Finding the strain along [010] under uniaxial stress at which TaNbO5 (P2_1/m) reaches a target band gap

The task is to find the strain along [010] under uniaxial stress at which TaNbO5 (P2_1/m) has a band gap of 2.154 eV, to within 0.010 eV. Calculations with PBE, performed in CP2K, provide the answer. The geometries entering these calculations come from an earlier relaxation with PBEsol. The setup permits calculations at -3.6, -2.4, -1.2 and 0 %, and no other values can be chosen.

We begin at 0 % and obtain 2.027 eV.

An extreme setting was tried first. Its result falls short of the target, which leaves settings on one side only. Next: -1.2 %, with 2.089 eV.

From the last two runs, a linear estimate gives about -2.5 %. The next run is made at -2.4 %, the setting closest to it, with the result 2.150 eV.

The result falls within the tolerance, and the search stops after three runs.